The question is which of 14 crystals that contain copper has a shear modulus of 23.60 GPa, within 2.00 GPa. It is answered by calculating the shear modulus of the candidates one by one, with EAM in LAMMPS.

The table below gives the mean nearest-neighbour distance for each candidate, as obtained in earlier calculations.

\begin{tabular}{lrr}
\hline
candidate & structure & mean nearest-neighbour distance (Å) \\
\hline
CoNi2Cu & R3m & 2.49 \\
Al4NiCu2 & R3m & 2.64 \\
Cu8Pt & I4/mmm & 2.52 \\
Cu7Ag2Pt3 & P-4m2 & 2.58 \\
CoCu2Ag & R3m & 2.57 \\
Co2Cu3 & Immm & 2.50 \\
TiCu2Ag & Heusler & 2.69 \\
NiCu2Pt & P4/mmm & 2.52 \\
ZrCu2Pd & P4/mmm & 2.69 \\
CuPt2W & P4/mmm & 2.69 \\
TiAlCu & Imma & 2.66 \\
Co3NiCu4 & Pm & 2.50 \\
Cu6AuPd & Fm-3m & 2.63 \\
CoNi2Cu3 & Pmmm & 2.49 \\
\hline
\end{tabular}

The choice of candidates can be guided by earlier results for crystals that contain copper. In those, the shear modulus was mostly lower when the mean nearest-neighbour distance was larger. A value of 29.92 GPa is obtained for TiAlCu, the first candidate. The value is too high. The next candidate is therefore TiCu2Ag, whose mean nearest-neighbour distance of 2.69 Å is larger, and 24.65 GPa is found for it. With this crystal the target is reached, so no further candidates need to be calculated.